I looked for a crystal among 13 crystals of space group P6/mmm whose density is 4.654 g/cm³ to within 0.400 g/cm³, computing one at a time with r2SCAN in VASP. For all candidates the mean atomic mass is known already:

| candidate | mean atomic mass (u) |
|---|---|
| TlGe2 | 117 |
| Cd2Ru | 109 |
| NbB2 | 38 |
| Al2Ru | 52 |
| InW2 | 161 |
| S | 32 |
| YSi2 | 48 |
| Ca2F | 33 |
| La2O3 | 65 |
| SiSn2 | 89 |
| Tl | 204 |
| LaHg2 | 180 |
| Sr3ZnB2 | 58 |

The choice uses a trend from earlier results for crystals of space group P6/mmm: where the mean atomic mass is higher, the density is mostly higher too.

First candidate SiSn2, result 6.159 g/cm³. Since the value is too high, the next candidate is La2O3, whose mean atomic mass is lower (65 u). Result: 4.738 g/cm³. It matches 4.654 g/cm³, which ends the search after two runs.